At which pressure does the minimum direct gap of BiFeO3 (R3c) reach 1.81 eV, within 0.02 eV? Calculations with r2SCAN in VASP 6.6.1 are used to answer this question. The geometries were not optimised in these calculations but taken from an earlier relaxation with PBE. Calculations are available only at the following settings: 0, 5, 10, 15 and 20 GPa.

The first run, at 0 GPa, gives 1.90 eV.

With the extreme setting of the first run giving too high a result, every remaining candidate lay on a single side of it. Of these, 5 GPa was tried next, and the calculation returned 1.87 eV.

A straight line through the previous two results meets the target at approximately 15.0 GPa. Running at the nearest available setting, 15 GPa, gives 1.68 eV.

On a linear estimate from the last two runs, the target lies near 8.2 GPa. The nearest setting on offer is 10 GPa, with a result of 1.80 eV.

That is close enough to the target of 1.81 eV, so the search stops after four runs.